Finding the share of Se replaced by S at which ZnSe (zinc blende) reaches a set band gap

Using HSE06 in VASP, I search for the share of Se replaced by S that gives ZnSe (zinc blende) a band gap of 2.86 eV, with a tolerance of 0.05 eV. Before these calculations, I relaxed the crystal structures with PBEsol. Only the following settings can be used for a run: 0, 25, 50, 75 and 100 %.

I start at 100 %, which gives 3.47 eV.

Because the first run, at the end of the range, gave a value that was too high, I could only move in one direction. I chose 75 % and obtained 3.11 eV.

A straight line through the last two runs reaches the target at about 58 %. The nearest available setting is 50 %, which gives 2.83 eV.

With that, the target is met and no further runs are needed.

All runs described so far are summarized below, listed in the order they were made.

```
share replaced (%),band gap (eV)
100,3.47
75,3.11
50,2.83
```